Tuning of ZnBeS2 (R3m) toward a target density by means of the biaxial strain in the (0001) plane

The question addressed here is which biaxial strain in the (0001) plane yields a density of 3.441 g/cm³ for ZnBeS2 (R3m), within 0.008 g/cm³. It is answered by r2SCAN calculations in VASP 6.6.1. Only the settings -1.6, -0.8, 0, +0.8 and +1.6 % could be sampled in the runs.

Starting at 0 %, the calculation yields 3.384 g/cm³.
It is known that stretching a crystal usually lowers its density. With the value so far too low, −0.8 % was therefore calculated next, giving 3.425 g/cm³.
The previous step went in the right direction but not far enough. The next calculation is therefore performed further on, at −1.6 %, and gives 3.466 g/cm³.
The results for −1.6 % and −0.8 %, two adjacent settings, lie on either side of 3.441 g/cm³, and both lie outside the tolerance. −0.8 % gives the closest value, 3.425 g/cm³. A linear estimate between the two results places the target at about −1.11 %.